### Value of the biaxial strain in the (0001) plane for a chosen maximum zone-centre phonon frequency without LO shift in GaInTeSe (P-3m1)

The task is to find the biaxial strain in the (0001) plane at which GaInTeSe (P-3m1) has a maximum zone-centre phonon frequency without LO shift of 243.4 cm⁻¹, within 0.6 cm⁻¹, using PBE+D3(BJ) in VASP. Calculations are available only at the following settings: -1, 0, +1 and +2 %.

The search begins at −1 %, with a result of 250.8 cm⁻¹. Because the first setting lay at the limit of the range and the value came out too high, only one side is left to search. The run at +1 % gives 243.7 cm⁻¹. The value falls inside the tolerance around the target, 243.4 cm⁻¹, and the search ends.